Among 12 films that contain tin, the one with a surface energy of 1.10 J/m², within 0.04 J/m², is sought. The surface energy is calculated for one candidate at a time, with PBEsol in VASP 6.6.1. Values of mean nearest-neighbour distance from earlier calculations are available for all candidates. They are shown here.

| candidate | crystal structure | film | mean nearest-neighbour distance (Å) |
|---|---|---|---|
| GeSnO4(010) | Cmmm | 13.1 Å | 1.933 |
| In2AuSn2(010) | Fmm2 | 4.9 Å | 2.966 |
| LiInSn(110) | half-Heusler | 7.1 Å | 2.881 |
| InPdSn2(11-20) | P-3m1 | 8.9 Å | 2.714 |
| HgSnN2(11-20) | R3m | 3.6 Å | 1.991 |
| Ni3Sn4(001) | C2/m | 15.0 Å | 2.548 |
| Cs2SnBrCl5(100) | I4mm | 11.1 Å | 2.715 |
| Cu2AgSn(100) | Pmmn | 4.4 Å | 2.665 |
| Cs2SnCl6(110) | Fm-3m | 3.7 Å | 2.669 |
| Si2Sn(110) | I4/mmm | 11.8 Å | 2.631 |
| NiCu2Sn(010) | P2_1/m | 4.3 Å | 2.521 |
| Mg2ZnSnO4(110) | I4mm | 8.7 Å | 2.003 |

For films that contain tin, earlier results indicate that a larger mean nearest-neighbour distance mostly goes with a lower surface energy. The candidates are chosen with this in mind.

1. A first calculation is made for LiInSn(110). It gives 0.55 J/m².
2. The result is too low. A smaller mean nearest-neighbour distance is therefore sought. NiCu2Sn(010) is chosen (2.521 Å), and it gives 1.21 J/m².
3. A straight line through the last two results puts the target at a mean nearest-neighbour distance of about 2.581 Å. Of the crystals left, Ni3Sn4(001) comes nearest, with 2.548 Å. It gives 1.08 J/m².

This crystal meets the requirement. The search is finished after three runs.